### Choosing the biaxial strain in the (111) plane that gives ScGa3 (Cu3Au type) a wanted Drude plasma energy

At which biaxial strain in the (111) plane does the Drude plasma energy of ScGa3 (Cu3Au type) come to 6.788 eV, within 0.010 eV? This is answered with calculations in VASP, using PBEsol. The only settings that can be computed are -2.25, -1.5, -0.75 and 0 %.

The search starts at 0 %. The result is 7.010 eV. With the starting setting at the edge of what is available and its result above the target, the search can only proceed in one direction. It moves to −1.5 %, where the calculation returns 6.858 eV.

Drawing a straight line through the last two results gives about −2.19 % for the target. The nearest setting available is −2.25 %. It yields 6.788 eV. This value is close enough to 6.788 eV. The search ends after three runs.